Target: a density of 2.8 g/cm³, within 0.1 g/cm³, among 10 crystals of space group P-4m2. Method: PBE in the unnamed plane-wave code, one candidate per run. The table gives the known mean atomic mass of all candidates.

| candidate | mean atomic mass (u) |
|---|---|
| B2BiSb | 88.09 |
| AgBr2 | 89.23 |
| Cd2SeO | 79.95 |
| B2BiAs | 76.38 |
| Be2Se3 | 50.99 |
| Ga3InAs4 | 77.96 |
| Pt3Ge2 | 146.10 |
| Si3Se2 | 48.44 |
| B2BiP | 65.39 |
| AlGa5As6 | 68.76 |

For crystals of space group P-4m2, earlier results suggest that the mean atomic mass and the density mostly rise together. Candidates with a higher mean atomic mass are therefore expected to have a higher density.

1. Starting with AlGa5As6, the calculated density is 4.8 g/cm³.
2. The result lies above the target, which points to a lower mean atomic mass. The next candidate is Be2Se3, with 50.99 u, and it gives 4.1 g/cm³.
3. Since the value is too high, the next crystal should have a lower mean atomic mass. The choice is Si3Se2, at 48.44 u, and it yields 2.9 g/cm³.

This value satisfies the tolerance, and the search among the crystals stops with this one.